We run SevenNet with SevenNet-0 on YbNi2Ge2 (I4/mmm) and change the strain along [001] under uniaxial stress until the volume per atom lands on 16.306 Å³, within 0.005 Å³. We can only run calculations at -1.5, 0, +1.5 and +3 %, so those are the settings we have to work with.

We start at 0 % and get 16.240 Å³. Right now we are too low. Here the physics helps: stretching a crystal usually gives it more volume. That points us to +3 %, which gives 16.304 Å³. We are within the tolerance now, so we can stop. In total it takes two runs.